The question is which of 10 crystals of three elements has a mean nearest-neighbour distance of 2.41 Å, within 0.04 Å. I calculate the mean nearest-neighbour distance for one candidate at a time with PBE in SIESTA. The table lists the known mean atomic mass of each candidate.

| candidate | structure | mean atomic mass (u) |
|---|---|---|
| TaSbO5 | Pmmm | 54.7 |
| Al4Sb3As | P3m1 | 68.5 |
| TiTaGe2 | Amm2 | 93.5 |
| Co2NiSi3 | P-3m1 | 43.5 |
| TiCrO3 | R-3 | 29.6 |
| Ba3Ta2O8 | R-3m | 69.4 |
| TiAl8Co4 | I4/mmm | 38.4 |
| Zr6CO | P312 | 71.9 |
| Mg2GaTl | F-43m | 80.7 |
| Cd3Pt3Pb2 | Pmm2 | 167.1 |

I guide the choice by a trend seen in earlier results for crystals of three elements: those with a higher mean atomic mass mostly have a larger mean nearest-neighbour distance.

Run 1: Al4Sb3As, with a mean nearest-neighbour distance of 2.62 Å.

With the result above the target, I go to a lower mean atomic mass and calculate Co2NiSi3 (43.5 u). It gives 2.41 Å.

At 2.41 Å, Co2NiSi3 meets the target of 2.41 Å. I needed two runs.